We seek, among 13 cadmium-doped crystals, a crystal with a maximum gap near the Fermi level of 4.116 eV. A deviation of 0.200 eV is accepted. Each candidate is calculated separately with LDA, using VASP.

For each candidate, the change in volume per atom has already been calculated. We collect these values here.

```
candidate   crystal structure                                                               defect  change in volume (%)
GaIn5P6                    Pm                                           Cd-doped, cell of 24 atoms                 −0.30
Al4AsP3                  Amm2  Cd-doped, −1.2% biaxial strain in the (001) plane, cell of 32 atoms                  1.12
GaIn2AsP2                P3m1                                           Cd-doped, cell of 24 atoms                  1.50
AlIn3O6                    R3                                           Cd-doped, cell of 40 atoms                  0.59
LiAlO2                   R-3m                                           Cd-doped, cell of 64 atoms                  5.04
ScIn3O6                    R3                                           Cd-doped, cell of 40 atoms                  0.43
AlCuO2                   R-3m                                           Cd-doped, cell of 28 atoms                  2.65
CaLi6Cl8                Fm-3m                                           Cd-doped, cell of 30 atoms                  4.99
Al2GaP3                  P3m1                                           Cd-doped, cell of 24 atoms                  1.52
YScAlN3                  P3m1                                           Cd-doped, cell of 24 atoms                 −1.09
ScAlO3                    R3c                                           Cd-doped, cell of 40 atoms                  4.51
NaNbO3                    R3c                                           Cd-doped, cell of 40 atoms                 −0.15
AlGaIn2As4               Pmm2                                           Cd-doped, cell of 32 atoms                  1.04
```

The choice is guided by a trend. For cadmium-doped crystals, those with a larger change in volume per atom mostly show a larger maximum gap near the Fermi level.

The starting candidate is Cd-doped ScIn3O6. The value obtained is 2.118 eV.

This is too low. The next candidate should have a larger change in volume per atom. We take Cd-doped AlCuO2, with a change in volume per atom of 2.65 %. It gives 1.242 eV.

This result for Cd-doped AlCuO2 runs against the rule of thumb. Other factors besides the change in volume per atom play a part. The search proceeds. With the value too low, the next choice is Cd-doped LiAlO2, which has a larger change in volume per atom of 5.04 % and gives 5.094 eV.

A straight line through the two latest results suggests a change in volume per atom of about 4.43 %. Since Cd-doped ScAlO3 lies nearest, at 4.51 %, it is calculated next. The value is 4.246 eV.

The search is complete after four runs. This is the crystal sought.